Using PET-OMat-S in UPET, we calculate the transverse speed of sound of 17 crystals that contain titanium one at a time until one reaches 3.05 km/s, within 0.09 km/s.

Earlier calculations provide the mean nearest-neighbour distance for all of the candidates, summarised in the table that follows.

```
candidate           mean nearest-neighbour distance (Å)
ZrTiNb2Si8 (C222)                                 2.571
Sr2TiCrO6 (P4/mmm)                                2.112
Ba2HfTiO6 (P4mm)                                  2.160
TiCo2Sn (Heusler)                                 2.635
HfTiCr2N4 (P2/m)                                  2.110
Hf5TiTe6 (P-62m)                                  2.870
TiInO3 (R3c)                                      2.007
Ti2TaNi6Pt3 (Pmm2)                                2.602
TiSnS4 (P-4m2)                                    2.461
TiFe6Si6 (P6/mmm)                                 2.399
TiB2 (P6/mmm)                                     1.962
Ti2Al6CuPt3 (Cmmm)                                2.710
TiV2W (Heusler)                                   2.683
HfTi4N5 (I4/m)                                    2.112
TiNbMo2 (Imm2)                                    2.716
TiGaRu2 (P4/mmm)                                  2.641
TiTaSi2Ge2 (F222)                                 2.595
```

Within crystals that contain titanium, earlier results link a larger mean nearest-neighbour distance to a lower transverse speed of sound in most cases, which offers a guide for the search. The first candidate is TiCo2Sn, and its transverse speed of sound comes out as 3.28 km/s. Since the value is too high, we move to a crystal with a larger mean nearest-neighbour distance, namely TiV2W at 2.683 Å. Its result is 1.88 km/s. That falls short of the target, which points to a smaller mean nearest-neighbour distance. The next candidate is TiGaRu2 (2.641 Å), and it yields 3.09 km/s. The search thus ends with this crystal, which matches the target of 3.05 km/s within the tolerance. In total it took three runs.